Target volume per atom for Na4CuAuP2 (C2/m): a scan over biaxial strain in the (100) plane

The aim is to find the biaxial strain in the (100) plane at which the volume per atom of Na4CuAuP2 (C2/m) reaches 21.665 Å³, within 0.060 Å³. Calculations with SevenNet-0 in SevenNet answer this. Runs were possible only at the settings -1.5, 0, +1.5 and +3 %.

The first run, at 0 %, gives 20.884 Å³. The result so far is too low. It is known that stretching a crystal usually gives it more volume. The next run therefore uses +1.5 %. It gives 21.275 Å³. The last two runs suggest, on a straight line, a setting of about +3.0 %. The closest available choice is +3 %, which gives 21.658 Å³. This is close enough to the target value of 21.665 Å³. The search therefore ends.